## A screen of crystals that contain aluminium by volume per atom

Which of 8 crystals that contain aluminium has a volume per atom of 16.6 Å³, within 0.6 Å³? The volume per atom is calculated for one candidate at a time, with r2SCAN in VASP 6.6.1.

For every candidate, the mean atomic mass is known in advance and given below.

| candidate | mean atomic mass (u) |
|---|---|
| Al7Cu (C2/m) | 31.6 |
| AlIn3Ag4Se8 (C2) | 89.7 |
| AlGa2In3N6 (Cm) | 49.6 |
| Al2GaInO6 (Cm) | 33.5 |
| Nb6AlPb (Pm-3) | 99.0 |
| AlAs (wurtzite) | 51.0 |
| AlB3As2N2 (Cm) | 29.7 |
| Sr4Al3InSn4 (P3m1) | 85.1 |

For crystals that contain aluminium, earlier results suggest that the mean atomic mass and the volume per atom tend to rise together. Candidates with a higher mean atomic mass are therefore expected to have a larger volume per atom.

1. We start with AlIn3Ag4Se8, which gives 27.2 Å³.
2. This is too high, so a crystal with a lower mean atomic mass is tried next: AlGa2In3N6, whose mean atomic mass is 49.6 u. It gives 13.1 Å³.
3. Since the value is too low, we turn to AlAs, with a higher mean atomic mass of 51.0 u. The result is 22.9 Å³.

No match was found. The expected mean atomic mass lies between 49.6 u and 51.0 u, based on the results collected and on the rule that steered the search. None of the candidates not yet tried falls inside this interval. The one that came closest was AlGa2In3N6, with 13.1 Å³.